From a pool of 12 aluminium vacancies, one candidate at a time is calculated with PBEsol in Quantum ESPRESSO 7.5, with the goal of finding a defect formation energy of 3.670 eV to within 0.500 eV. The table below gives the outward shift of the neighbours of each candidate, taken from previous calculations.

| candidate | crystal structure | defect | mean outward shift of neighbours (Å) |
|---|---|---|---|
| Al3CoCu2 | P4/mmm | Al vacancy (next to 6 Al and 8 Cu), cell of 23 atoms | −0.08 |
| Al2CS | Cm | Al vacancy (3-fold site), −1.6% biaxial strain in the (11-20) plane, cell of 31 atoms | 0.30 |
| Al2GaInO6 | Cm | Al vacancy (6-fold site), cell of 29 atoms | 0.31 |
| Al3InO6 | R3 | Al vacancy (site 1 of 3), cell of 39 atoms | 0.20 |
| Ta2AlC | P6_3/mmc | Al vacancy, cell of 31 atoms | −0.01 |
| Al2GaP3 | P3m1 | Al vacancy (site 1 of 2), cell of 23 atoms | −0.06 |
| Al3B5N8 | Cm | Al vacancy (site 1 of 3), cell of 31 atoms | 0.02 |
| Ti3Al5 | Pmmm | Al vacancy (site 3 of 4), cell of 31 atoms | −0.02 |
| LiAlO2 | R-3m | Al vacancy, cell of 27 atoms | 0.12 |
| Al2PN | R3m | Al vacancy (4-fold site), −1.5% biaxial strain in the (0001) plane, cell of 27 atoms | 0.18 |
| ScAl2InO6 | R3 | Al vacancy (site 2 of 2), cell of 39 atoms | 0.19 |
| LiAl | R-3m | Al vacancy, +2% biaxial strain in the (111) plane, cell of 31 atoms | −0.22 |

Earlier results for aluminium vacancies indicate that those with a larger outward shift of the neighbours mostly also have a higher defect formation energy, and this trend guides the choice of candidates.

We begin with the Al vacancy in Al2CS, for which the defect formation energy is 6.145 eV.

With the value too high, a smaller outward shift of the neighbours is sought, and the Al vacancy in Al3InO6 (0.20 Å) is selected. It returns 11.828 eV.

For the Al vacancy in Al3InO6, the value departed from the target rather than approaching it, which shows that the outward shift of the neighbours is not the sole factor. Further candidates are considered. Since the result lies above the target, the next candidate should have a smaller outward shift of the neighbours. The choice is the Al vacancy in Al3CoCu2 (−0.08 Å), giving 1.000 eV.

A linear estimate from the last two results suggests that the target corresponds to an outward shift of the neighbours near −0.01 Å. The nearest remaining candidate is the Al vacancy in Ta2AlC, with −0.01 Å, which yields 3.322 eV.

The result agrees with 3.670 eV within the tolerance, so this crystal is the one sought.